# Finding the shear strain ε_xy that gives Pd (fcc) a target energy above the undeformed crystal

The energy above the undeformed crystal of Pd (fcc) should come to 2.2 meV/atom, within 0.3 meV/atom. Runs with LDA in the unnamed plane-wave code search for the shear strain ε_xy that gives it. Runs are possible only at +0.29, +0.57, +0.86, +1.14, +1.43, +1.71 and +2 %.

First run at +0.29 %: 0.1 meV/atom. The value so far is too low. Since the energy rises as the crystal is deformed further, the next run uses +0.57 %, which gives 0.5 meV/atom. The last step moved toward the target but fell short, so the next run is at +0.86 %, further on. It gives 1.2 meV/atom.

Right direction, not far enough. Next is +1.43 %, which gives 3.4 meV/atom. The results at +0.86 % and +1.43 % bracket the target. The next run, at +1.14 %, gives 2.1 meV/atom. This meets the target of 2.2 meV/atom within tolerance, and no further runs are needed.